We want the in-plane stress of MgAg (CsCl type) at -1.58 GPa, within 0.20 GPa, and need the biaxial strain in the (111) plane that gets us there. Method: SevenNet-0, program: SevenNet. The available settings are limited to -1.5, -0.75, +0.75 and +1.5 %, and the answer must be sought among these.

First run at +0.75 %: 0.74 GPa.

-0.75 % is the next setting to try, since the current value is too high and more stretching needs more tensile stress. It comes out at -0.79 GPa.

A straight line through the last two runs hits the target at about -1.52 %. The nearest available setting is -1.5 %, which gives -1.63 GPa.

That is within the tolerance, so the search stops here after three runs.